This section describes a search for the biaxial strain in the (001) plane at which the calculated volume per atom of CoNi2Sn6 (I4/mmm) equals 19.463 Å³ within 0.040 Å³. All runs used PBEsol as implemented in VASP. Runs are available at -2.4, -1.6, -0.8 and 0 % and at no other settings.

We began at 0 %, which yields 19.532 Å³. Because stretching a crystal usually gives it more volume, a result that is too high points towards -1.6 %. The calculation at that setting gives 19.175 Å³. The results at -1.6 % and 0 % enclose the target. A run at the intermediate setting -0.8 % gives 19.354 Å³. No available setting meets the tolerance. The target, 19.463 Å³, lies between the results for the neighbouring settings -0.8 % and 0 %, of which 0 % comes closer, at 19.532 Å³. Interpolating linearly between them places the target at approximately -0.31 %.